### Searching crystals that contain oxygen for a wanted band gap

Of 15 crystals that contain oxygen, I want the one whose band gap is 1.99 eV, within 0.10 eV. Calculations with PBE in CP2K 2026.2 are done for one candidate at a time.

For each candidate, the table below lists the formation energy from earlier calculations.

| candidate | structure | formation energy (eV/atom) |
|---|---|---|
| Si3Ge2O10 | Imm2 | -2.19 |
| Pt2RhIrO8 | Pmmm | -0.63 |
| Ba2SrHf3O9 | Cmmm | -3.43 |
| MgCdCo4O8 | F-43m | -1.28 |
| NbCuO3 | R-3 | -1.86 |
| SiPbO4 | F-43m | -1.40 |
| ZrSnO3 | cubic perovskite | -2.32 |
| YV2InO8 | I-4 | -2.48 |
| Li2HgGeO4 | C222_1 | -1.49 |
| ZrZnO3 | R3c | -2.54 |
| TaNbAl2O8 | P2 | -2.86 |
| TaSO | Cmmm | -1.73 |
| Ca2TaInO6 | P4/mmm | -2.52 |
| TiZnO3 | R-3 | -2.38 |
| ScAl2BiO6 | P-3m1 | -2.49 |

For crystals that contain oxygen, those whose formation energy is higher have mostly had a band gap that is smaller, according to earlier results. That guides which candidate comes next.

1. Starting with ZrSnO3, the band gap is 1.74 eV.
2. The result is below the target. I turn to a crystal with a lower formation energy, YV2InO8 (-2.48 eV/atom), which gives 1.88 eV.
3. The value falls short, so I move to ZrZnO3, where the formation energy is lower (-2.54 eV/atom). It gives 3.57 eV.
4. The result is above the target. I turn to a crystal with a higher formation energy, ScAl2BiO6 (-2.49 eV/atom), which gives 1.99 eV.

The search ends with ScAl2BiO6, which gives 1.99 eV, close enough to 1.99 eV, after four runs.